### Exercise: searching films that contain titanium for a wanted density of states near the Fermi level

We have 11 films that contain titanium. We look for one with a density of states near the Fermi level of 1.04 states/eV per atom, within 0.04 states/eV per atom. Each candidate is calculated separately with PBEsol, using Quantum ESPRESSO. Each candidate's mean nearest-neighbour distance is known from earlier calculations and is shown in the table.

<table>
<tr><th>candidate</th><th>crystal structure</th><th>film</th><th>mean nearest-neighbour distance (Å)</th></tr>
<tr><td>TiNiSi(001)</td><td>Pnma</td><td>7.0 Å</td><td>2.370</td></tr>
<tr><td>TiPdSi2(010)</td><td>Pmn2_1</td><td>17.2 Å</td><td>2.503</td></tr>
<tr><td>TiTa2C3(100)</td><td>C2/m</td><td>13.2 Å</td><td>2.147</td></tr>
<tr><td>Ti2Mo3(100)</td><td>C2/m</td><td>6.3 Å</td><td>2.557</td></tr>
<tr><td>Ti3CN2(001)</td><td>I4/mmm</td><td>6.4 Å</td><td>2.067</td></tr>
<tr><td>TiNbC2(11-20)</td><td>R-3m</td><td>6.2 Å</td><td>2.071</td></tr>
<tr><td>TiAlRu2(110)</td><td>P4/mmm</td><td>6.4 Å</td><td>2.549</td></tr>
<tr><td>Ti2AlCo4Ag(100)</td><td>Cmmm</td><td>12.1 Å</td><td>2.446</td></tr>
<tr><td>Ti9InSn2(0001)</td><td>–</td><td>7 Å, Sn at the surface</td><td>2.842</td></tr>
<tr><td>TiTaO4(110)</td><td>I4_1md</td><td>4.7 Å</td><td>1.890</td></tr>
<tr><td>Ti2InC(11-20)</td><td>P6_3/mmc</td><td>4.7 Å</td><td>2.247</td></tr>
</table>

To choose, we look at earlier results for films that contain titanium. There, a higher density of states near the Fermi level mostly goes with a larger mean nearest-neighbour distance.

For Ti9InSn2(0001), the first candidate, we get 1.33 states/eV per atom.

We are too high. A crystal with a smaller mean nearest-neighbour distance should help. Ti2Mo3(100) has 2.557 Å and gives 1.28 states/eV per atom.

This is too high. So we pick a crystal with a smaller mean nearest-neighbour distance: TiNiSi(001), with 2.370 Å. It gives 1.03 states/eV per atom.

So this is the crystal we wanted. The search took three runs.